One of 10 crystals of four elements is to be found whose effective electron mass is 0.22 mₑ, to within 0.04 mₑ. PBE calculations in CP2K treat one candidate at a time.

The band gap of each candidate is known from earlier calculations and listed below.

```
candidate          band gap (eV)
GaCuW2O8 (P2)               0.49
MgZnFeH6 (F-43m)            2.01
ZrSiSnO6 (P2)               3.49
ScAlIn2N4 (Cmmm)            0.76
AlInSi2O7 (C2/m)            2.62
ZrZnAl2N4 (Pm)              2.40
Cd3TeSeS (Imm2)             0.42
Mg2ZrHfO6 (I4/m)            2.01
Ca12AsP3N4 (Pm)             1.17
SrZr3Pb2O9 (Amm2)           3.12
```

The choice uses a trend from earlier results for crystals of four elements: where the band gap is larger, the effective electron mass is mostly larger.

Starting with ZrSiSnO6, the calculation gives 1.15 mₑ. The result is above the target. A smaller band gap is needed, so ScAlIn2N4 (0.76 eV) comes next and gives 0.13 mₑ. A linear estimate puts the target at a band gap of about 1.00 eV. Ca12AsP3N4, at 1.17 eV, is the nearest remaining candidate and gives 0.46 mₑ. After three runs, the search ends without a match. The results so far and the rule that guided the search put the wanted band gap between 0.76 eV and 1.17 eV, but no untried candidate falls in that range. The closest result was that of ScAlIn2N4, at 0.13 mₑ.